This section looks among 8 single layers for one whose minimum direct gap lies within 0.1 eV of 0.9 eV. Each candidate was calculated in turn with RPBE+D3 in GPAW. The mean nearest-neighbour distance of each candidate is known from earlier calculations and is listed in the following table.

```
candidate  mean nearest-neighbour distance (Å)
AlBP2                                    1.981
AlBN2                                    1.546
SnSe2                                    2.746
InTe                                     2.836
AlBAs2                                   2.079
Bi2Te2Se                                 3.042
InSbTe2Se                                2.951
SbAsTe2Se                                2.903
```

For single layers, earlier results indicate that the minimum direct gap is mostly smaller where the mean nearest-neighbour distance is larger. I chose the candidates accordingly.

I began with SnSe2, which gave 1.2 eV.

This is too high, so I turned to a crystal with a larger mean nearest-neighbour distance: InSbTe2Se, whose mean nearest-neighbour distance is 2.951 Å. It gave 0.7 eV.

From the last two results, a linear estimate pointed to a mean nearest-neighbour distance of about 2.869 Å. Among the remaining candidates, InTe was closest, with 2.836 Å, and its result was 1.6 eV.

I estimated the required mean nearest-neighbour distance at about 2.925 Å with a straight line through the last two points. SbAsTe2Se, at 2.903 Å, was the closest match left and gave 0.9 eV.

This crystal is the one that was sought, and the search ended after four runs.